To find the biaxial strain in the (010) plane that brings the effective hole mass of WMo3S8 (Imm2) to 0.64 mₑ within 0.01 mₑ, a series of vdW-DF-cx calculations was run in SIESTA 5.4.2. Before these calculations, the structures were relaxed using PBE+D3(BJ). Calculations are, however, available only at -0.8, 0, +0.8 and +1.6 %, so the answer must be drawn from these settings alone.

We begin at 0 %, which gives 0.67 mₑ.

The result lies above the target, but one run cannot indicate the direction to move. A second run at +1.6 % gives 0.61 mₑ.

A straight line through the last two runs reaches the target at about +0.80 %. The nearest available setting is +0.8 %, which gives 0.64 mₑ.

The result lies within the tolerance, so no further runs are needed.